Among 8 films with (10-10) faces, the search is for one with a surface energy of 1.14 J/m² within 0.04 J/m², using MACE-MPA-0+D3(BJ) calculations in MACE 0.3.16, one candidate at a time. From earlier calculations, the mean nearest-neighbour distances of the candidates are as follows.

| candidate | crystal structure | film | mean nearest-neighbour distance (Å) |
|---|---|---|---|
| ZnTe(10-10) | wurtzite | 11.1 Å | 2.611 |
| MgZnO2(10-10) | R-3m | 3.5 Å | 1.998 |
| CdTe(10-10) | wurtzite | 8.1 Å | 2.790 |
| MgZn5O6(10-10) | P31m | 4.9 Å | 1.920 |
| InCuO2(10-10) | R-3m | 3.8 Å | 1.935 |
| Na3Sb(10-10) | P6_3/mmc | 9.2 Å | 2.947 |
| Sc2GaInO6(10-10) | P-3m1 | 8.7 Å | 2.039 |
| LaCuO2(10-10) | R-3m | 6.7 Å | 1.899 |

Earlier results for films with (10-10) faces show that those with a larger mean nearest-neighbour distance mostly have a lower surface energy, and this guides the choice. The first candidate is Na3Sb(10-10), with a surface energy of 0.81 J/m². With the result too low, ZnTe(10-10) is chosen for its smaller mean nearest-neighbour distance of 2.611 Å. It yields 0.37 J/m². Moving away from the target, the result for ZnTe(10-10) goes against the rule of thumb, and the mean nearest-neighbour distance is evidently not all that counts. The search goes on. Since the result is below the target, the next candidate has a smaller mean nearest-neighbour distance. The choice is MgZn5O6(10-10) (1.920 Å), which gives 1.27 J/m². According to a straight line through the last two points, a mean nearest-neighbour distance of about 2.020 Å should meet the target. The closest remaining choice, Sc2GaInO6(10-10) at 2.039 Å, gives 1.14 J/m². Thus the crystal being looked for is found after four runs.